The question was at which share of F replaced by Cl the density of CsF (rock salt) reached 3.51 g/cm³, within 0.03 g/cm³. It was answered with PBEsol calculations in Quantum ESPRESSO. Runs were available for 0, 25, 50, 75 and 100 %, and only for these.

At 100 %, the starting point, the result was 3.42 g/cm³. The first run used a setting at one end of the range and gave a value that was too low. The search therefore moved to the only side left and tried 75 %, which gave 3.57 g/cm³. Neither 75 % nor 100 % gave a result within the tolerance, although the target of 3.51 g/cm³ lay between their results and no available setting lay between them. The closest result was 3.57 g/cm³, for 75 %. A straight line between the two results reached the target at about 85 %.